The aim was to find the biaxial strain in the (100) plane at which the strain normal to the plane of AlCuGeSe4 (I-4) reached 1.0 %, within 0.2 %. This was determined by calculations with PBEsol in GPAW 26.7.0. Calculations could be carried out only at -2, -1, +1 and +2 %.

Starting at +1 %, the calculation returned -1.0 %. The value so far was too low. Since a crystal that is stretched in a plane usually gets thinner across it, the next run used -1 %, which gave 1.0 %. The result lay within the tolerance around the target of 1.0 %, so no further run was made.